## Selecting by volume per atom from a set of crystals that contain bismuth

The task is to find, among 11 crystals that contain bismuth, one whose volume per atom is 27.1 Å³ to within 0.6 Å³. Each candidate is calculated in turn with rev-vdW-DF2 in VASP 6.6.1. We already know the mean atomic mass of all candidates:

```
candidate    structure  mean atomic mass (u)
BiSb3Te3Se3         Cm                119.40
Pt2Bi2Te5        P-3m1                160.68
BiSbTe3            R3m                142.71
GeBi2S4           R-3m                 88.40
Bi2Sb2Te5Se         Pm                137.85
SnBi4Te7         P-3m1                153.99
NbSn2BiO6           R3                 63.53
GeBi2Se4           R3m                115.21
Bi4Te4SO          P2/m                139.44
CuBiHN             R3m                 71.89
GaInBiN           P3m1                101.88
```

Among crystals that contain bismuth, a higher mean atomic mass mostly goes with a larger volume per atom, according to earlier results. This helps us choose the next candidate. The first candidate is Bi2Sb2Te5Se, and its volume per atom comes out as 32.9 Å³. Too high. We therefore choose GeBi2Se4, whose mean atomic mass is lower (115.21 u), and find 27.3 Å³. That matches the target of 27.1 Å³, and the search is complete.